Setting the mean nearest-neighbour distance of BP (zinc blende) by varying the strain along [111] under uniaxial stress

At which strain along [111] under uniaxial stress does the mean nearest-neighbour distance of BP (zinc blende) come to 1.9736 Å, within 0.0007 Å? This question is answered here with WC calculations in SIESTA. Only the settings -0.75, 0, +0.75 and +1.5 % were available for the runs.

A first run was made at 0 % and gave 1.9703 Å. It is known that stretching a crystal usually moves its atoms apart. As the current value was too low, this pointed towards +1.5 %, and that run returned 1.9740 Å. This value is sufficiently close to the target, and so no further runs were needed. If one interpolates between the runs, the value of exactly 1.9736 Å would lie at about +1.338 %.